The task here is to find the share of Ge replaced by Ti at which Ge2N2O (Cmc2_1) has a formation energy of −2.0213 eV/atom, allowing 0.0500 eV/atom either way. The calculations use r2SCAN in the unnamed code. I can only run the calculation at the following settings: 25, 50, 75 and 100 %.

At 75 % the calculation gives −1.6648 eV/atom. That is too high, and a single run does not tell me which way to go, so I make a second run at 25 %. It gives −0.9757 eV/atom. The last step went the wrong way, so I try 100 %, on the other side. It gives −2.0408 eV/atom. With this I have reached −2.0213 eV/atom within the tolerance, after three runs in all. Interpolating between the runs, I would reach exactly −2.0213 eV/atom at about 98.7 %.